# Selecting from films that contain gallium by electron affinity

We search 12 films that contain gallium for an electron affinity of 4.204 eV within 0.040 eV, calculating each candidate separately with r2SCAN+rVV10 in VASP 6.6.1. We take the crystal structures from relaxations carried out with PBE.

The table below shows the band gap of each candidate, as found in earlier calculations.

| candidate | crystal structure | film | band gap (eV) |
|---|---|---|---|
| AlGa2Sb2As(010) | Imm2 | 8.6 Å | 0.951 |
| Ga3SbAs2(010) | Imm2 | 18.8 Å | 0.628 |
| AlGaAsN(11-20) | R3m | 5.4 Å | 0.514 |
| GaAlN2(11-20) | P3m1 | 7.9 Å | 2.414 |
| Sc4Al3Ga2N9(10-10) | – | 8 Å, Ga at the surface | 0.241 |
| GaInSb2(11-20) | P3m1 | 9.1 Å | 1.109 |
| Ga2SbP(11-20) | – | 8 Å, Sb at the surface | 1.479 |
| GaP(11-20) | – | 8 Å, P at the surface | 1.993 |
| Al5Ga3In2N10(11-20) | – | 8 Å, In at the surface | 1.561 |
| Al3GaSb3As(11-20) | R3m | 4.3 Å | 1.716 |
| GaAlSb2(11-20) | P3m1 | 4.4 Å | 1.639 |
| AlGa2N3(11-20) | P3m1 | 4.8 Å | 1.572 |

This trend holds for films that contain gallium in earlier results: as the band gap gets larger, the electron affinity mostly gets smaller. It guides which candidate comes next.

First, we calculate GaInSb2(11-20) and obtain 3.882 eV. To raise the value, the next candidate is Ga3SbAs2(010), with a smaller band gap of 0.628 eV. It gives 4.186 eV. This crystal reaches the target of 4.204 eV within the tolerance, and the search stops.